**Reaching a chosen lattice parameter c in YCu (CsCl type) by adjusting the share of Cu replaced by Au**

Using ABINIT 10.8.3 at the PBE level, we search for the share of Cu replaced by Au that brings the lattice parameter c of YCu (CsCl type) to 6.2111 Å within 0.0100 Å. The accessible settings are limited to 0, 33.3, 66.7 and 100 %.

Starting from 0 %, the result is 6.0279 Å. Starting from the outermost setting produced a result that was too low. This leaves one side of the range, and 66.7 % is tried next, giving 6.2104 Å. Since this matches the target of 6.2111 Å within the tolerance, no further runs are needed.